We want the biaxial strain in the (110) plane at which GaCuSe2 (I-42d) has a band gap of 0.527 eV, give or take 0.006 eV. The runs below use r2SCAN in the unnamed plane-wave code. The settings available are 0, +0.75, +1.5 and +2.25 %. No other values can be run.

A first calculation at 0 % comes out at 0.566 eV. Too high on the first try, and that try was already at one end of the range. So the remaining candidates all lie on one side, and the next run uses +1.5 %, giving 0.487 eV.

From the last two results, a straight line hits the target at roughly +0.74 %. The nearest setting, +0.75 %, gives 0.526 eV. That is within the tolerance, so the search stops here.